Finding the strain along [100] under uniaxial stress that sets the density of states near the Fermi level of NbRuO4 (Cmmm)

For NbRuO4 (Cmmm), the density of states near the Fermi level should be 0.523 states/eV per atom, within 0.005 states/eV per atom. Which strain along [100] under uniaxial stress gives this? PBE calculations in VASP 6.6.1 are used to find out. We can run the calculation at -0.8, 0, +0.8 and +1.6 % only.

First run: 0 %. Result: 0.571 states/eV per atom. This is above the target. With only one run, the direction is unclear. So we also run at -0.8 %. The result is 0.624 states/eV per atom.

A straight line through the last two runs reaches the target at about +0.72 %. The nearest available setting is +0.8 %. It gives 0.540 states/eV per atom. This moved toward the target, but not far enough. The next run is at +1.6 %. It gives 0.526 states/eV per atom. The value lies within the tolerance, so we stop.